Our target is a Young's modulus of 140.7 GPa, within 7.0 GPa, among 15 crystals that contain silicon. Candidates are calculated one at a time with PET-OMAD-S in UPET.

For reference, the table below lists the volume per atom of each candidate, taken from earlier calculations.

```
candidate     structure  volume per atom (Å³)
Si2GeC            P-4m2                  15.0
Si8Ge2SnC            C2                  19.4
ZrMoSi2Ge2         Amm2                  15.4
TaSi               Cmmm                  15.4
TaNbSi2            R-3m                  16.6
MnSi          CsCl type                  10.6
Pd6Si2Ge            P-6                  14.2
SrCaSi4            P2/c                  21.0
Ti4Al3Si           Cmmm                  15.3
ZrTi2Ta2Si5         R3m                  16.7
Si2Ge3C              Cm                  18.9
Ni3Si        Cu3Au type                  10.4
ZrHfTi2Si8           Cm                  15.0
Si14GeC           P-42m                  18.7
Mg3Cd5Si4         P-43m                  21.1
```

Among crystals that contain silicon, a larger volume per atom has mostly gone together with a lower Young's modulus in earlier results. This trend guides which candidate we try next.

Calculating Si8Ge2SnC first, we find a Young's modulus of 123.3 GPa. Being below the target, this calls for a candidate with a smaller volume per atom. Si14GeC, at 18.7 Å³, gives 140.3 GPa. That result lies within the tolerance, which makes this crystal the one sought. The search took two runs in total.